Adjustment of strain along [0001] under uniaxial stress to reach a set density of states near the Fermi level for V2CN (P-3m1)

For V2CN (P-3m1), the strain along [0001] under uniaxial stress giving a density of states near the Fermi level of 0.88 states/eV per atom, to within 0.01 states/eV per atom, was sought through a series of calculations with PBEsol in VASP 6.6.1. The available settings were limited to -2, -1, 0, +1 and +2 %, and no runs were made at other values.

The search began at 0 %, where the calculation gave 0.82 states/eV per atom. The value lay below the target. Since a single run gave no direction, a second was made at +1 %, giving 0.84 states/eV per atom.

The straight line through the two most recent results crossed the target near +3.0 %. At +2 %, the nearest available setting, the result was 0.88 states/eV per atom. The result lay within the tolerance around the target of 0.88 states/eV per atom, so no further run was made.